Calculations with PBEsol in VASP are carried out at several values of the strain along [0001] under uniaxial stress until the volume per atom of LiGaO2 (R-3m) lies within 0.01 Å³ of 8.82 Å³. Results can be obtained at -1.5, -1, -0.5 and 0 % and at no other setting.

The search begins at 0 %, which gives 8.86 Å³. It is known that stretching a crystal usually gives it more volume. With the current value too high, the appropriate next setting is therefore −1 %, giving 8.79 Å³. The straight line through the two most recent results meets the target at about −0.57 %. The nearest possible setting is −0.5 %, and it gives 8.82 Å³. The result meets the target within the tolerance, and the search stops here, after three runs.